Goal: one of 9 films with (001) faces with an ionisation energy of 5.2 eV, within 0.1 eV. Candidates are calculated singly with PBEsol in Quantum ESPRESSO.

Earlier calculations provide the band gap for all candidates, as follows.

| candidate | crystal structure | film | band gap (eV) |
|---|---|---|---|
| Sc3Ga2N5(001) | C2/m | 9.8 Å | 0.9 |
| RbTcO4(001) | I4_1/a | 9.8 Å | 3.6 |
| YVO4(001) | I4_1/a | 5.6 Å | 3.2 |
| ScN(001) | rock salt | 4.5 Å | 0.4 |
| CaO(001) | rock salt | 9.6 Å | 3.0 |
| RbCl(001) | rock salt | 16.4 Å | 4.8 |
| Mg2ZnO3(001) | C2/m | 17.0 Å | 2.0 |
| PbSO3(001) | Pnma | 10.2 Å | 3.4 |
| TiGeO4(001) | I4_1/a | 7.7 Å | 3.0 |

I choose the next candidate using a trend seen earlier for films with (001) faces: where the band gap is larger, the ionisation energy is mostly higher as well. My first run is for TiGeO4(001), and the result is 7.7 eV. Above the target. A crystal with a smaller band gap comes next, Sc3Ga2N5(001) with 0.9 eV, giving 5.2 eV. This crystal meets the target, and I end the search.